Bulk modulus of crystals of space group Pmmm: search for a target value

To find which of 13 crystals of space group Pmmm has a bulk modulus of 255.5 GPa within 6.0 GPa, candidates are calculated singly with PET-OMat-S in UPET. Earlier calculations provide the volume per atom of all candidates. They are listed here.

```
candidate    volume per atom (Å³)
NiAg2Pd                    15.343
MnFe2Co3Ni2                11.133
Hf2TiRuN4                  10.807
ZrNbCN                     11.885
NiCuAgSn                   15.364
LiLaGeP2                   19.425
TiTa7C8                    11.117
Mn2PdPt                    15.103
Co3RuSi8                   13.581
Cu3Pt3Si2                  13.503
Co2NiRuSi8                 13.583
ZnNi2Re                    12.575
Fe2CoAg                    13.266
```

Earlier data on crystals of space group Pmmm show that the bulk modulus is mostly lower where the volume per atom is larger. This holds for crystals of space group Pmmm and directs the search.

For ZnNi2Re, the first candidate, the bulk modulus comes out as 196.6 GPa. The target lies above this value, so Hf2TiRuN4, at a smaller volume per atom of 10.807 Å³, is calculated next: 251.4 GPa. The search ends with this crystal, which meets the target of 255.5 GPa after two runs.